Our target is an in-plane stress of −4.755 GPa for FeCo3 (Cmmm), within 1.000 GPa, and the setting to vary is the biaxial strain in the (001) plane. Each run is a PBEsol calculation in VASP 6.6.1. The calculations can only be run at a fixed set of settings, however: -2.4, -1.2, +1.2 and +2.4 %.

The opening run is made at +2.4 % and returns 9.588 GPa.

Because more stretching needs more tensile stress, a value that is too high points towards −1.2 %. Running that setting yields −5.357 GPa. That lies within the tolerance, and no further runs are needed.